Locating a crystal with a set minimum direct gap among crystals of space group I-4

Among 12 crystals of space group I-4, one with a minimum direct gap of 1.05 eV (tolerance 0.20 eV) is sought. Candidates are calculated one by one using LDA in SIESTA 5.4.2.

Table of volumes per atom for all candidates, taken from earlier calculations:

```
candidate   volume per atom (Å³)
Al2CdTe4                  30.813
Cu2ZnSnS4                 19.000
Zn4SiGeO8                 11.155
CuAg2PS4                  18.856
BaSrW2O8                  14.864
HfZn4SiO8                 11.865
In2CuAgS4                 21.821
Ga2CdTe4                  30.574
LiGeBO4                    9.702
GaInTe5                   31.050
LiZnPS4                   19.841
LiAl2AgTe4                28.999
```

Earlier results for crystals of space group I-4 show that those with a larger volume per atom mostly have a smaller minimum direct gap. This guides the choice of candidates.

The search begins with CuAg2PS4, for which the result is 1.31 eV.

The value exceeds the target. Next is LiZnPS4, which has a larger volume per atom (19.841 Å³). Result: 2.81 eV.

Contrary to the guiding rule, LiZnPS4 is further from the target. Other factors besides volume per atom are involved, and the search goes on. Since the result is above target, Ga2CdTe4 is chosen for its larger volume per atom of 30.574 Å³. It gives 1.04 eV.

This crystal meets the target, and no further candidates need to be checked.